Locating the shear strain between [001] and [110] at which Al4Sb3P (P-4m2) reached the desired minimum direct gap

Calculations with HSE06@PBE in GPAW 26.7.0 were made to find at which shear strain between [001] and [110] the minimum direct gap of Al4Sb3P (P-4m2) would come to 1.381 eV, with a tolerance of 0.007 eV. The calculations started from structures that had already been relaxed with PBEsol. Calculations could be performed at 0, +1.5, +3 and +4.5 %, and at these settings alone.

The value obtained in the first run, at 0 %, was 1.403 eV. The first run used the extreme setting at one end of the available range, and its value was already too high. Only settings on one side of it could therefore bring the value down, and the next run used +1.5 %, which gave 1.382 eV. It fell within the tolerance, so the search stopped at this point.